# A search through crystals that contain molybdenum for a wanted mean nearest-neighbour distance

To find the crystal among 10 crystals that contain molybdenum whose mean nearest-neighbour distance is 2.44 Å, within 0.03 Å, the candidates were calculated one by one with the unnamed code at the rVV10 level.

The mean atomic mass of every candidate is already known and is listed in the table below.

| candidate | structure | mean atomic mass (u) |
|---|---|---|
| Mo2TeSeS2 | P3m1 | 77 |
| Mo4TeS7 | Cm | 61 |
| MoTeO6 | Pm | 40 |
| Mo4Te5Se3 | Pm | 105 |
| Mo2Te3S | Cm | 101 |
| In8MoSe6S | P3m1 | 95 |
| MoTeSe | P6_3mc | 101 |
| W2Mo2Te7Se | Pm | 128 |
| WMoSeS3 | Pm | 76 |
| MoO3 | Pnma | 36 |

Since earlier results for crystals that contain molybdenum show that a higher mean atomic mass generally comes with a larger mean nearest-neighbour distance, this was used as a guide in the search.

The first calculation was done for MoTeO6, and the result is 1.85 Å.

Since the result is too low, I chose a crystal with a higher mean atomic mass next, namely In8MoSe6S (95 u), and it gives 2.68 Å.

A straight line through the last two results puts the target at a mean atomic mass of about 79 u. Of the remaining candidates, Mo2TeSeS2 comes closest with 77 u, and it gives 2.52 Å.

Drawing a straight line through the last two results, the target would be reached at a mean atomic mass of about 68 u, so the nearest remaining candidate, Mo4TeS7 (61 u), was calculated next and gives 2.46 Å.

That is within the tolerance, which identifies this crystal as the one being searched for.